**Selecting from crystals that contain silver by bulk modulus**

The question is which of 10 crystals that contain silver has a bulk modulus of 126.83 GPa within 3.00 GPa. To answer it, we calculate the bulk modulus with SevenNet-0 in SevenNet, taking the candidates one by one.

Earlier calculations provide the volume per atom for each of the candidates, and we collect these values in the table that follows.

```
candidate   structure  volume per atom (Å³)
AlNiAgRu        F-43m                14.220
Cu2AgPt          C2/m                14.538
Cu3AgO2          R-3m                14.035
Cd4Ag5         I4/mmm                19.473
In8Ni3Ag         P422                20.239
Ag2F        CdI2 type                15.596
GaAgO2           R-3m                12.551
Zr6Ga2Ag        P-62m                21.211
LuNiAg2O4        C2/m                14.056
In8Cu2AgAu       P422                21.913
```

Among crystals that contain silver, a larger volume per atom has mostly gone together with a lower bulk modulus in earlier results. We use this trend to decide which candidate to try next. The search opens with LuNiAg2O4, whose calculated bulk modulus is 102.04 GPa. Since the value is too low, the search turns to a smaller volume per atom, choosing GaAgO2 (12.551 Å³). It gives 127.65 GPa. The search ends with GaAgO2, whose value of 127.65 GPa meets the target after two runs.